Targeting a given density of states near the Fermi level within crystals that contain niobium

The search covers 11 crystals that contain niobium, with the aim of finding a density of states near the Fermi level of 0.588 states/eV per atom (tolerance 0.010 states/eV per atom). Candidates were calculated one after another with rev-vdW-DF2 in CP2K 2026.2.

Values of the volume per atom from earlier calculations are collected below for all candidates.

```
candidate          volume per atom (Å³)
TaNbN (P4/nmm)                   13.011
TiNbGa2 (Pmmm)                   16.009
TaNbP2 (Pmm2)                    15.975
NbC (zinc blende)                14.208
NbSe2 (R-3m)                     22.534
NbMoSe4 (Cm)                     21.538
NbMoS4 (Cm)                      18.574
NbMoTe4 (Cm)                     27.090
NbAl (Cmmm)                      16.873
NbWMoSi6 (Fmm2)                  14.049
NbSbAs2F2 (P-6m2)                18.232
```

Within crystals that contain niobium, earlier results link a larger volume per atom to a higher density of states near the Fermi level in most cases. The candidates were chosen on this basis.

The calculation for TaNbP2, taken first, yields 0.196 states/eV per atom.

The value lies below the target. NbMoTe4, whose volume per atom is larger at 27.090 Å³, was calculated next and gives 0.622 states/eV per atom.

To lower the result, a candidate with a smaller volume per atom was selected: NbSe2, with 22.534 Å³. It gives 0.627 states/eV per atom.

Against the rule of thumb, NbSe2 lies further from the target. Other factors than the volume per atom evidently matter. The search continues. Since the value exceeds the target, NbMoS4 was taken next because of its smaller volume per atom of 18.574 Å³. The result is 0.506 states/eV per atom.

Connecting the last two results by a straight line gives a volume per atom of about 21.258 Å³ for the target. The next candidate, NbMoSe4 (21.538 Å³), gives 0.585 states/eV per atom.

This crystal meets the criterion, and the search stops here.